Setting the biaxial strain in the (001) plane to get the target strain normal to the plane for AlIn4Sb3P2 (Imm2)

My goal was a strain normal to the plane of 0.52 % for AlIn4Sb3P2 (Imm2), within 0.10 %, by adjusting the biaxial strain in the (001) plane. I did the calculations in VASP 6.6.1 at the r2SCAN level. Any run I do has to be at one of -1, -0.5, +0.5 and +1 %, as no other settings are possible.

I began with +1 %, which gave -1.10 %. The last result was too low, and since a crystal that is stretched in a plane usually gets thinner across it, +0.5 % was the sensible next setting. That run gave -0.55 %. From a linear estimate based on the last two results, the target should lie near -0.47 %. I ran the closest available setting, -0.5 %, and got 0.53 %. This is close enough to 0.52 %, and the search ended with that run.